Of 9 crystals of space group I4_1md, one with a linear thermal expansion coefficient at 300 K of 6.16 ×10⁻⁶/K, within 0.08 ×10⁻⁶/K, is sought. Each candidate is calculated in turn with PBEsol in VASP.

Values of formation energy from earlier calculations are as follows.

```
candidate,formation energy (eV/atom)
SiGeO4,-2.28
LaAlSi,-0.71
RuSiO4,-1.91
TaAs,-0.60
NbN,-1.35
NbAs,-0.75
WP,-0.45
WAs,0.11
NbP,-1.10
```

In earlier results for crystals of space group I4_1md, the linear thermal expansion coefficient at 300 K is mostly larger where the formation energy is higher. This is used to select among the candidates.

1. The first candidate is LaAlSi. Its linear thermal expansion coefficient at 300 K: 9.11 ×10⁻⁶/K.
2. Above the target, so the choice moves to a lower formation energy. SiGeO4 (−2.28 eV/atom) gives 5.07 ×10⁻⁶/K.
3. Linear estimate from the last two results: formation energy about −1.86 eV/atom. Closest remaining candidate: RuSiO4, at −1.91 eV/atom. Result: 4.18 ×10⁻⁶/K.
4. Against the rule of thumb, RuSiO4 moved the result away from the target. Formation energy alone does not decide, and the search goes on. Since the last result is too low, the next candidate has a higher formation energy: NbAs, at −0.75 eV/atom, giving 6.21 ×10⁻⁶/K.

The target is 6.16 ×10⁻⁶/K, and this crystal meets it. Total: four runs.